The task is to determine the thickness of a film with (11-20) faces at which the density of states near the Fermi level of ZrMoN2 (P-6m2) reaches 0.61 states/eV per atom, within 0.01 states/eV per atom. This is addressed by calculations with PBEsol in GPAW. Only the following settings can be evaluated: 4.4, 5.9, 7.3 and 8.8 Å.

A first calculation at 4.4 Å yields 0.77 states/eV per atom. With the first run at the limit of the range giving too high a value, the remaining settings all lie on one side of it. Of these, 7.3 Å is taken next. The result is 0.61 states/eV per atom. This meets the tolerance, and the search is complete after two runs.